## The surface energy of films with (11-20) faces compared with a target value

Among 15 films with (11-20) faces, a crystal with a surface energy of 0.569 J/m², within 0.080 J/m², is sought. Calculations with PET-OMAD-S in UPET are carried out for one candidate after another.

Earlier calculations provide the mean nearest-neighbour distance of every candidate. The values are shown below.

```
candidate          crystal structure   film  mean nearest-neighbour distance (Å)
ZrMoN2(11-20)                  P-6m2  8.8 Å                               2.1037
Ga2SbAs(11-20)                   R3m  4.2 Å                               2.4642
W2CO(11-20)                     P3m1  8.8 Å                               2.0232
MgHgTe2(11-20)                   R3m  6.9 Å                               2.7552
Cd2TeSe(11-20)                  P3m1  4.4 Å                               2.6151
B2CS(11-20)                      R3m  8.7 Å                               1.6417
Al4GaP5(11-20)                   R3m  3.9 Å                               2.2907
LaY4N5(11-20)                   R-3m  3.5 Å                               2.1675
SrZnCdAs2(11-20)                P3m1  8.6 Å                               2.6456
GeSiC2(11-20)                    R3m  9.5 Å                               1.7075
CdPbSe2(11-20)                  R-3m  4.2 Å                               2.6574
SrCuP(11-20)                P6_3/mmc  4.1 Å                               2.4362
AlIn2Sb2As(11-20)               P3m1  4.4 Å                               2.6224
TlBiS2(11-20)                   R-3m  6.1 Å                               2.8182
VMoN2(11-20)                   P-6m2  8.4 Å                               2.0164
```

The choice was guided by earlier results for films with (11-20) faces, in which the surface energy is mostly lower where the mean nearest-neighbour distance is larger.

For the first candidate, VMoN2(11-20), a value of 2.829 J/m² is found. With the result too high, TlBiS2(11-20) is taken next, as its mean nearest-neighbour distance of 2.8182 Å is larger. It gives 0.632 J/m². The target 0.569 J/m² is thereby met, so this crystal was taken as the one looked for.